For Ti2WGe6 (C222) I looked for the share of Ge replaced by Si that gives a lattice parameter a of 4.7912 Å, accepting a deviation of up to 0.0100 Å. The calculations were done with r2SCAN in VASP 6.6.1. Runs are available only at 0, 33.3, 50, 83.3 and 100 %.

My first setting was 33.3 %, which gives 4.8259 Å. Too high. A single run gives no direction, so I added a run at 83.3 % and got 4.7239 Å.

The straight line through the last two results meets the target at about 50 %. At 50 %, the closest setting, the result is 4.7907 Å. This is close enough to the target of 4.7912 Å, and the search ends after three runs.